The aim was to find the strain along [0001] under uniaxial stress at which the volume per atom of Y2SeO2 (P-3m1) reached 17.601 Å³, within 0.020 Å³. This was done with SevenNet-l3i5 calculations in SevenNet 0.13.0. Only the settings -2, -1, 0, +1 and +2 % were available for the runs.

Starting at 0 %, the first result was 17.670 Å³. At this stage the result was too high. It is known that stretching a crystal usually gives it more volume, so the search moved to -2 %. There the value was 17.522 Å³. A linear estimate from the last two runs put the target at about -0.9 %, so the next run was made at the nearest available setting, -1 %. It gave 17.595 Å³. Since this fell within the tolerance, the search stopped after three runs.